### Finding the pressure for a set lattice parameter c in ScTaO4 (P-4m2)

At which pressure does the lattice parameter c of ScTaO4 (P-4m2) come to 5.1498 Å, within 0.0040 Å? Calculations with MACE-MPA-0 in MACE 0.3.16 answer this. Only the settings 0, 1.5, 3 and 4.5 GPa are available for this search.

The initial setting is 0 GPa, and the result is 5.2220 Å. The current value is too high. It is known that pressure usually shortens the lattice parameters. This points the search to 3 GPa, and the run there gives 5.1729 Å. A straight line through the two latest results meets the target near 4.4 GPa. The closest available setting is 4.5 GPa, which gives 5.1503 Å. The value falls within the tolerance of the target, which ends the search.